Find one of 12 crystals of four elements whose effective electron mass is 0.636 mₑ, within 0.020 mₑ. You compute the candidates one after another using vdW-DF-C09 in SIESTA 5.4.2. A separate r2SCAN relaxation fixed the crystal structures before this step. The following table shows, for each candidate, the minimum direct gap that earlier calculations report.

| candidate | structure | minimum direct gap (eV) |
|---|---|---|
| Ba2Ti3PbO9 | P-3m1 | 2.05 |
| SiGe2SnO8 | Imm2 | 1.65 |
| Ti2SiSnO8 | Pmmm | 1.21 |
| Zn4Si3GeN8 | P-4 | 3.15 |
| ScTaSn2O6 | Fm-3m | 1.84 |
| CaSn2PbO6 | P4/mmm | 2.16 |
| CaZrAl2O6 | R32 | 3.68 |
| Ba2CaTi3O9 | P-3m1 | 2.00 |
| BaCaHf2O6 | Amm2 | 3.94 |
| MgZnCdO3 | Cmc2_1 | 0.97 |
| LaTaSn2O6 | Fm-3m | 1.23 |
| Si2GeSnO8 | P1 | 3.21 |

We pick candidates with a simple rule that holds for crystals of four elements: a larger minimum direct gap usually comes with a larger effective electron mass. First you compute Ba2CaTi3O9 and get 0.553 mₑ. Too low, so you choose CaSn2PbO6, whose minimum direct gap is larger at 2.16 eV. The calculation gives 0.219 mₑ. Contrary to the rule, CaSn2PbO6 moves away from the target. So the minimum direct gap is only part of the picture, and the search goes on. To raise the value, you take Zn4Si3GeN8, with a larger minimum direct gap (3.15 eV), and obtain 0.288 mₑ. That is too low, so the next candidate has a larger minimum direct gap: BaCaHf2O6, with 3.94 eV. It gives 0.649 mₑ. The value is close enough to 0.636 mₑ, so this crystal is the answer.